You wanted to know what strain along [001] under uniaxial stress brings the volume per atom of Ba2ZrTiO6 (P4/mmm) to 13.665 Å³, give or take 0.007 Å³. I ran PBEsol calculations in VASP 6.6.1 to find out. Bear in mind that the only settings available for runs are -1, -0.5, 0, +0.5 and +1 %.

Starting at -0.5 %, I obtained 13.684 Å³. So far the value had come out too high. As stretching a crystal usually gives it more volume, the sensible next step was -1 %, and that run gave 13.648 Å³. So the search ends without a match. The target, 13.665 Å³, falls between the results for the neighbouring settings -1 % and -0.5 %, and neither is within the tolerance. The closest result is 13.648 Å³, for -1 %. On a straight line between the two, the target would be met at about -0.76 %.